Goal: find a crystal among 11 crystals that contain aluminium with a Young's modulus of 108.83 GPa ± 6.00 GPa. Each candidate gets its own MACE-MPA-0+D3(BJ) run in MACE. Here is the formation energy for each candidate, taken from earlier calculations.

| candidate | formation energy (eV/atom) |
|---|---|
| Ce2AlGaO6 (R-3) | −3.1104 |
| AlHO2 (Pnnm) | −2.5137 |
| Al5In3O12 (P1) | −2.6283 |
| Lu2AlGaO6 (P-6m2) | −3.2937 |
| AlGa3SbAs3 (R3m) | −0.2661 |
| BaTiAl2O6 (P4/mmm) | −2.7622 |
| AlInCdO4 (R3m) | −2.0909 |
| AlInO3 (R-3) | −2.4811 |
| AlGaCu2O4 (R-3m) | −1.8490 |
| MgAl3GaCdO8 (R3m) | −2.7034 |
| Al7Ga2InP10 (Pm) | −0.4978 |

Past results on crystals that contain aluminium point one way. A higher formation energy usually comes with a lower Young's modulus, and that helps decide what to try.

1. Candidate 1 is MgAl3GaCdO8, with a Young's modulus of 189.63 GPa.
2. The result is above the target, so the next candidate should have a higher formation energy. AlGaCu2O4 has −1.8490 eV/atom and comes out at 172.99 GPa.
3. Too high. Going to a higher formation energy, I picked Al7Ga2InP10 (−0.4978 eV/atom), which gives 108.30 GPa.

This crystal fits the target of 108.83 GPa. The search ends here.